**Exercise: the minimum direct gap of ScAl2GaO6 (R3) as a function of the biaxial strain in the (0001) plane**

The task in this exercise is to find the biaxial strain in the (0001) plane that brings the minimum direct gap of ScAl2GaO6 (R3) to 5.390 eV, to within 0.070 eV, using HSEsol as implemented in VASP 6.6.1. The crystal structures used here had previously been relaxed with PBE. Calculations are available only at the following settings: 0, +1.5, +3 and +4.5 %.

We begin at 0 % and obtain 5.886 eV. Our first choice was an extreme setting, and it produced a value that is too high. Only one side of the range is left to search. Running +3 % gives 5.175 eV.

Next, a straight line through the two latest points suggests about +2.1 %. The nearest available choice, +1.5 %, yields 5.530 eV. Between the neighbouring settings +1.5 % and +3 % lies the target, 5.390 eV, but neither result is within the tolerance. The search therefore ends without a match. The closest is +1.5 %, giving 5.530 eV. Interpolating in a straight line gives about +2.1 %.

Each run described so far appears in the following table, in order of execution.

| strain (%) | minimum direct gap (eV) |
|---|---|
| 0 | 5.886 |
| 3 | 5.175 |
| 1.5 | 5.530 |